For Fe3Co3Pt2 (P-4m2), the biaxial strain in the (001) plane giving a volume per atom of 12.475 Å³, within 0.010 Å³, was sought. The runs used PET-OMat-S in UPET. Runs were available for -1, -0.5, 0, +0.5 and +1 %, and only for these.

The run at 0 % came first and yielded 12.558 Å³.

It is known that stretching a crystal usually gives it more volume. With the value too high, -0.5 % was chosen next and gave 12.505 Å³.

Taking a straight line through the previous two runs, the target lay at about -0.78 %. -1 % was the nearest setting available and gave 12.452 Å³.

For the target of 12.475 Å³, the search stopped at the neighbouring settings -1 % and -0.5 %, whose results lay on opposite sides of it and outside the tolerance. Of these, -1 % came closer, with 12.452 Å³. A straight-line estimate between the two gave about -0.78 %.